We seek the strain along [110] under uniaxial stress at which the uniaxial stress of Ag (fcc) reaches −3.99 GPa within 0.30 GPa, using calculations with PBEsol in VASP. Runs exist for -3, -1.5, +1.5 and +3 % and for no other setting.

A first run at +1.5 % gives 0.29 GPa.

The result is too high. It is known that more stretching needs more tensile stress, which points to −1.5 %. The run at −1.5 % gives −1.61 GPa.

The result moved toward the target without reaching it, so we continue to −3 %, which gives −4.12 GPa.

The target of −3.99 GPa is thus met within tolerance, after three runs.

All runs described above are listed below in the order in which they were performed.

```
strain (%)  uniaxial stress (GPa)
1.5                          0.29
−1.5                        −1.61
−3                          −4.12
```